Which of 14 crystals that contain oxygen reaches a band gap of 2.627 eV, within 0.200 eV? Each candidate is calculated in turn with G0W0@PBE in VASP. The calculations start from structures relaxed earlier with r2SCAN. Already known for each candidate is the mean atomic mass, listed as follows.

| candidate | structure | mean atomic mass (u) |
|---|---|---|
| SrO2 | I4/mmm | 39.87 |
| SrTiAl2O6 | R32 | 28.54 |
| YOF | R-3m | 41.30 |
| TiSi2GeO8 | P3m1 | 25.39 |
| MgZrO3 | P4mm | 32.71 |
| MgO | rock salt | 20.15 |
| ZrHf2TiO8 | Immm | 52.01 |
| Ge3PbO8 | C2/m | 46.09 |
| BAsO4 | I-4 | 24.95 |
| Al3GaO6 | R-3 | 24.67 |
| SiGeO4 | I4_1md | 27.45 |
| Rb2TaNbO6 | Fm-3m | 54.08 |
| ZnCdC2O6 | R-3 | 29.78 |
| SiGeO4 | I-4 | 27.45 |

Among crystals that contain oxygen, a higher mean atomic mass has mostly come with a smaller band gap in earlier results, which guides the selection.

Starting with TiSi2GeO8, the result is 7.087 eV. Too high. Moving to a higher mean atomic mass, the next candidate is ZrHf2TiO8 (52.01 u), which gives 4.330 eV. Since the result lies above the target, the next candidate should have a higher mean atomic mass. The choice is Rb2TaNbO6 (54.08 u), giving 2.552 eV. The result meets the target of 2.627 eV within the tolerance, so this is the crystal sought.